For Ga3B2Sb2P3 (R3m), the question is which pressure gives a density of 5.021 g/cm³, with a tolerance of 0.020 g/cm³. The runs use PET-OMAD-S in UPET. Calculations are available only at 0, 2, 4 and 8 GPa.

Starting at 8 GPa, the result is 5.331 g/cm³. So far the value is too high. It is known that pressure raises the density, and this points to 2 GPa as the next setting. The calculation there gives 5.030 g/cm³. The target is reached within the tolerance, and the search finishes here.